## InGaZnO4 (R3m): finding the right biaxial strain in the (0001) plane for a target volume per atom

What biaxial strain in the (0001) plane puts the volume per atom of InGaZnO4 (R3m) at 11.732 Å³? Within 0.010 Å³ is good enough. We try settings one by one with PET-MAD-S 1.6 in UPET. The choices are 0, +0.8, +1.6 and +2.4 %. Those are the only settings we can run.

We start at 0 %. That gives 11.636 Å³. Our value is too low. Because stretching a crystal usually gives it more volume, the next step is +1.6 %. It gives 11.826 Å³. Draw a straight line through the last two runs. It hits the target at about +0.81 %. The nearest setting we can use is +0.8 %. There we get 11.731 Å³. That is within the tolerance. We stop here.